# Setting the work function of TiSnSe2S2 (single layer) by adjusting the biaxial strain in its plane

We want the biaxial strain in its plane at which TiSnSe2S2 (single layer) has a work function of 6.04 eV, give or take 0.01 eV, and find it with PBE in Quantum ESPRESSO. Any answer must be taken from the settings that can actually be run, which are 0, +1.5, +3 and +4.5 %.

At 0 %, the first value obtained is 5.96 eV. The first setting tried sits at the edge of the range, and the result was too low. Only settings on one side are left to try. +3 % comes next and yields 6.08 eV. On a straight line through the two most recent points, the target would be met at about +2.0 %. The closest available setting, +1.5 %, gives 6.04 eV. This meets the target of 6.04 eV within the tolerance, so no further runs are needed.